Density of LiZnP (half-Heusler) as a function of share of P replaced by As, and where it meets the target

At what share of P replaced by As does the density of LiZnP (half-Heusler) come to 4.5 g/cm³, within 0.1 g/cm³? The runs below, done with SCAN in GPAW 26.7.0, answer this. Keep in mind that we can run it at 0, 25, 50, 75 and 100 %, and at no other setting.

At 50 %, the first calculation gave 4.3 g/cm³. This is below the target, but a single run doesn't show which way to move. A second run at 100 % gave 4.8 g/cm³.

Drawing a straight line through the last two results puts the target at roughly 70 %. The closest setting I could use was 75 %, and it gave 4.5 g/cm³. That meets the target within the tolerance, so there was no need to go further. In all, the search used three runs.